Screening of crystals that contain zirconium for a target maximum zone-centre phonon frequency without LO shift

Target: a maximum zone-centre phonon frequency without LO shift of 158 cm⁻¹, within 20 cm⁻¹, among 14 crystals that contain zirconium. Each candidate is calculated separately with PET-OMat-S in UPET 0.3.1.

For each candidate, the volume per atom from earlier calculations is as follows.

```
candidate          structure  volume per atom (Å³)
Zr3Si3N8                  R3                  12.0
ZrTaCu2                 P4mm                  16.2
ZrFe2O4               spinel                  12.6
ZrVN2                   R-3m                  10.5
Zr2Hf3N5              I4/mmm                  11.8
ZrMn2Ru4Mo              R-3m                  15.0
ZrAgGe2               P4/nmm                  18.4
ZrSi2Ge2C               P3m1                  16.8
ZrTiSi3Ge                 C2                  16.0
ZrTa                   P-3m1                  20.7
SrZrO3      cubic perovskite                  14.5
Zr2HfNi3                Amm2                  16.5
ZrHfCN                    Pm                  12.4
Zr3TiAl3Sn                Pm                  19.4
```

For crystals that contain zirconium, earlier results indicate that the maximum zone-centre phonon frequency without LO shift is mostly lower when the volume per atom is larger. This is used to select candidates.

1. Run 1: ZrVN2, maximum zone-centre phonon frequency without LO shift 561 cm⁻¹.
2. The value is above the target. The next candidate, ZrTiSi3Ge, has a larger volume per atom (16.0 Å³) and gives 377 cm⁻¹.
3. Too high. Moving to a larger volume per atom, ZrAgGe2 (18.4 Å³) is calculated next and gives 205 cm⁻¹.
4. Linear estimate from the last two points: target at a volume per atom of about 19.1 Å³. Closest remaining candidate: Zr3TiAl3Sn, at 19.4 Å³. Result: 310 cm⁻¹.
5. Contrary to the rule, Zr3TiAl3Sn lies further from the target than the previous candidate, so the volume per atom does not determine the result alone. Since the result exceeds the target, the search turns to ZrTa, whose volume per atom is larger, at 20.7 Å³. Its result is 164 cm⁻¹.

This meets the target within the tolerance, and the search among the crystals ends here.